Finding a crystal with a given gap between filled and empty levels among nickel-doped crystals

The task is to find, among 11 nickel-doped crystals, one whose gap between filled and empty levels equals 1.174 eV within 0.100 eV. Calculations with HSE06 in the unnamed plane-wave code are done one candidate at a time. The table below gives the change in volume per atom of each candidate, taken from earlier calculations.

\begin{tabular}{lrrr}
\hline
candidate & crystal structure & defect & change in volume (\%) \\
\hline
Cu2ZnSnS4 & I-4 & Ni-doped, cell of 32 atoms & -0.8 \\
SiN2 & Pa-3 & Ni-doped, cell of 48 atoms & 0.2 \\
PbTe & rock salt & Ni-doped, cell of 32 atoms & -1.0 \\
GaN & zinc blende & Ni-doped, cell of 32 atoms & -0.2 \\
PbSe & rock salt & Ni-doped, cell of 32 atoms & -0.4 \\
Cu3AsS4 & Pmn2\_1 & Ni-doped, cell of 32 atoms & -1.0 \\
Si & Cmcm & Ni-doped, cell of 36 atoms & -1.0 \\
BaSi2 & Pnma & Ni-doped, cell of 24 atoms & -1.2 \\
CuPN2 & I-42d & Ni-doped, cell of 64 atoms & -0.1 \\
RhP2 & P2\_1/c & Ni-doped, cell of 36 atoms & -0.5 \\
LiTaO3 & R3c & Ni-doped, cell of 40 atoms & -1.9 \\
\hline
\end{tabular}

Earlier results for nickel-doped crystals show a pattern. Those with a larger change in volume per atom mostly have a larger gap between filled and empty levels. This guides the choice of candidates.

The starting candidate is Ni-doped RhP2. The value obtained is 0.000 eV.

The value is too low. A larger change in volume per atom is called for, so Ni-doped SiN2 comes next (0.2 %). The result is 3.072 eV.

A linear estimate from the last two results points to a change in volume per atom near -0.2 %. The closest candidate left is Ni-doped GaN, with -0.2 %. Its value is 2.345 eV.

Too high. We move to a smaller change in volume per atom and select Ni-doped PbSe, with -0.4 %. There the value is 0.849 eV.

This search closes without a result after four runs. Its guiding rule and the values found so far point to a change in volume per atom above -0.4 % and below -0.2 %. No candidate left untried lies in that window. The best approach was 0.849 eV, for Ni-doped PbSe.